### Tuning the band gap of ScAlInN3 (P3m1) by strain along [0001] under uniaxial stress

The aim is the strain along [0001] under uniaxial stress at which ScAlInN3 (P3m1) has a band gap of 2.812 eV, within 0.010 eV. Runs with G0W0@PBEsol in VASP are used to find it. All calculations use crystal structures relaxed previously with PBEsol. Runs are available only at 0, +1, +2 and +3 %.

Starting at +3 % gives a value of 2.698 eV. The starting setting lay at the limit of the range, and its value was below the target. All remaining candidates lay on one side of it. +1 % was tried next and gave 2.922 eV.

A linear estimate points to roughly +2.0 %, so the next run is at the nearest setting, +2 %. It gives 2.811 eV. This meets the target of 2.812 eV within the tolerance, and the search stops after three runs.